Using SevenNet-l3i5 in SevenNet 0.13.0, we looked for the biaxial strain in the (100) plane at which the density of WMoN2 (Pmc2_1) equals 12.52 g/cm³ to within 0.04 g/cm³. Because runs can only be done at -3, -1.5, 0, +1.5 and +3 %, the question has to be settled at one of these settings.

The first run, at 0 %, gives 12.34 g/cm³. Our current value is too low. Physics points the way here: stretching a crystal usually lowers its density. Following that, we moved to -3 % and obtained 12.65 g/cm³.

Fitting a straight line through the two most recent results gives about -1.7 %, and the nearest setting, -1.5 %, yields 12.51 g/cm³. This meets the tolerance, and the search is finished.